Question: which of 12 crystals that contain bismuth reaches an elastic constant C11 of 249.9 GPa, to within 8.0 GPa? Candidates are run one after another with MACE-MPA-0 in MACE.

From earlier calculations, the candidates have the following values of formation energy:

```
candidate          formation energy (eV/atom)
Si2Bi2O (I4/mmm)                      −0.2826
Ni3AgBi (P-6m2)                        0.3100
ZnSiBi2 (P4/mmm)                       0.3670
AlGaBi2 (P3m1)                         0.0371
Ga2InBiO6 (P-3m1)                     −1.7329
Ga2BiAs (P3m1)                        −0.0993
Al4BiAs3O12 (R3m)                     −2.1589
GaAg2BiO4 (P-3m1)                     −1.0054
LaAgBiSb (P4/nmm)                     −0.7075
CuGeBiSe (R3m)                        −0.0520
RbLi6BiO6 (R-3m)                      −1.7938
ScGa2BiO6 (R3)                        −2.1916
```

Since earlier results for crystals that contain bismuth show a higher formation energy mostly going with a lower elastic constant C11, the search follows that pattern when choosing candidates.

First up is LaAgBiSb. Its elastic constant C11 comes out at 105.3 GPa. That is too low, so next comes a crystal with a lower formation energy: ScGa2BiO6, at −2.1916 eV/atom. It gives 247.9 GPa. This crystal is the one we were after, and the search ends.